Calculations with r2SCAN in the unnamed plane-wave code, one candidate at a time, should find which of 14 crystals of space group C2/m has a minimum direct gap of 2.22 eV within 0.10 eV. The following table collects the mean nearest-neighbour distance of the candidates, as earlier calculations give it.

```
candidate  mean nearest-neighbour distance (Å)
Sc3Al2N5                                2.0777
GaInAg2O4                               2.0460
Sc2Se3                                  2.6391
Sr4RhSbO8                               2.1228
Ba2LaTaO6                               2.1798
MgP2O6                                  1.5772
Sr4AlSbO8                               2.1033
BaC2                                    1.8222
Cd2Sb2O7                                1.9522
Mg5SeS4                                 2.5880
Mg2ZnCdO4                               2.1500
ZrSiO4                                  1.7475
TaCd2N3                                 2.1802
Y3Sc2AlN6                               2.2315
```

Among crystals of space group C2/m, a larger mean nearest-neighbour distance mostly goes with a smaller minimum direct gap, as earlier results show. The search uses this to choose its candidates.

The first candidate, GaInAg2O4, gives 1.28 eV. The result lies below the target. We therefore turn to BaC2, whose mean nearest-neighbour distance of 1.8222 Å is smaller, and obtain 2.54 eV. A linear estimate from the last two results points to a mean nearest-neighbour distance near 1.8790 Å. The closest remaining candidate is Cd2Sb2O7 (1.9522 Å), which yields 2.16 eV. The crystal thus fulfils the condition, and the search ends after three runs.